### Finding the biaxial strain in the (11-20) plane at which PtRu (WC type) reaches a given in-plane stress

At which biaxial strain in the (11-20) plane does PtRu (WC type) have an in-plane stress of −5.8 GPa, within 1.0 GPa? The calculations below, done with r2SCAN in GPAW, answer this. We can only run the calculations at -3, -1.5, +1.5 and +3 %.

The first run, at +3 %, gives 12.9 GPa.

The value so far is too high. Since more stretching needs more tensile stress, the next run was +1.5 %, which gave 6.6 GPa.

Drawing a straight line through the last two results puts the target near −1.5 %. I ran the nearest setting, −1.5 %, and got −6.1 GPa.

This meets the target of −5.8 GPa within the tolerance, and the search stops after three runs.